# Setting the work function of W2SiC (P-6m2) through the choice of thickness of a film with (11-20) faces

Task: find the thickness of a film with (11-20) faces at which W2SiC (P-6m2) has a work function of 4.35 eV ± 0.01 eV, using r2SCAN in the unnamed plane-wave code. The available settings are 5.9, 7.4, 8.9 and 10.4 Å, and no others.

At 10.4 Å, the first result is 4.52 eV.

Since the first run, at an extreme setting, came out too high, the search can only move in one direction. 8.9 Å is next and yields 4.49 eV.

The change helped but was not enough. At 5.9 Å, further along, the result is 4.35 eV.

That meets the target 4.35 eV within the tolerance. Search complete after three runs.